We look for a crystal among 14 crystals that contain palladium with a mean nearest-neighbour distance of 2.509 Å. A deviation of up to 0.030 Å is accepted. Each candidate is calculated separately with VASP at the PBEsol level. We list the mean atomic mass of each candidate, which is already known.

<table>
<tr><th>candidate</th><th>structure</th><th>mean atomic mass (u)</th></tr>
<tr><td>AlAg2Pd</td><td>F-43m</td><td>87.29</td></tr>
<tr><td>FeCo2Pd5</td><td>Pm</td><td>88.23</td></tr>
<tr><td>Fe3Pd2Re3</td><td>Amm2</td><td>117.38</td></tr>
<tr><td>Fe6NiPd</td><td>P4/mmm</td><td>62.52</td></tr>
<tr><td>PdPt3Si4</td><td>Amm2</td><td>100.50</td></tr>
<tr><td>Au3PdSb</td><td>P2/m</td><td>163.82</td></tr>
<tr><td>MnFe2PdB2</td><td>Cmm2</td><td>49.11</td></tr>
<tr><td>La2CuPdSi4</td><td>Amm2</td><td>70.02</td></tr>
<tr><td>MnCoNi3Pd3</td><td>P-4m2</td><td>76.15</td></tr>
<tr><td>La3Pd2</td><td>R-3</td><td>125.91</td></tr>
<tr><td>Pd3Bi2Se2</td><td>C2/m</td><td>127.88</td></tr>
<tr><td>Sr2PdWO6</td><td>Fm-3m</td><td>56.15</td></tr>
<tr><td>Au3Pd</td><td>Pmmn</td><td>174.33</td></tr>
<tr><td>NiPdPt2Ge4</td><td>Pm</td><td>105.72</td></tr>
</table>

Earlier results for crystals that contain palladium show a trend. Those with a higher mean atomic mass mostly have a larger mean nearest-neighbour distance. We use this to guide the choice.

The search begins with Pd3Bi2Se2, which gives 2.562 Å.

Since the value is too high, we look for a lower mean atomic mass. Fe3Pd2Re3 has 117.38 u. It gives 2.526 Å.

The result is close enough to the target. So this crystal is the one we wanted.